### W3MoO12 (Pmm2): steering its minimum direct gap with the biaxial strain in the (001) plane

Calculations with HSE06 in the unnamed code are used to find the biaxial strain in the (001) plane at which the minimum direct gap of W3MoO12 (Pmm2) comes to 1.478 eV, within 0.004 eV. All geometries had first been relaxed with PBEsol, a different method from the one used here. The available runs cover -1.6, -0.8, 0, +0.8 and +1.6 % and nothing in between.

Starting from 0 %, the calculation gives 1.467 eV. The value is below the target. One point gives no direction, so we try +1.6 % next and get 1.399 eV. Since the result moved away from the target, the next run is at −1.6 %, on the opposite side. It returns 1.491 eV. A linear estimate from the last two results points to about −1.15 %. We run the nearest available setting, −0.8 %, and get 1.487 eV. The result for −0.8 % and the result for 0 % lie on either side of 1.478 eV, and these two settings are neighbours, so nothing in between is available. Neither value is within the tolerance. The closest is 1.487 eV, obtained with −0.8 %, and a straight line between the two results reaches the target at about −0.44 %.